The aim is to find, among 12 crystals of space group C2/m, one with a maximum zone-centre phonon frequency without LO shift of 1987.0 cm⁻¹ to within 70.0 cm⁻¹. Candidates are calculated one after another using HSE06 in the unnamed plane-wave code.

Earlier calculations give the mean nearest-neighbour distance of each candidate, as listed below.

```
candidate  mean nearest-neighbour distance (Å)
BaC2                                      1.82
In2O3                                     2.08
Sc2S3                                     2.51
VMoSi4                                    2.55
Y2C3N6                                    1.42
MgC2                                      1.57
BaW2O6                                    1.98
MgSb2O6                                   1.93
BaW2S6                                    2.41
Ni3Sn4                                    2.57
BaW2Se6                                   2.54
Al5Cu                                     2.77
```

Earlier results for crystals of space group C2/m show that those with a larger mean nearest-neighbour distance mostly have a lower maximum zone-centre phonon frequency without LO shift, and this guides the choice.

For the first candidate, VMoSi4, the maximum zone-centre phonon frequency without LO shift comes out as 434.1 cm⁻¹. This is too low, so a crystal with a smaller mean nearest-neighbour distance comes next: MgC2, whose mean nearest-neighbour distance is 1.57 Å. It gives 1982.3 cm⁻¹. The result matches the target of 1987.0 cm⁻¹ within the tolerance, so this is the crystal that was looked for.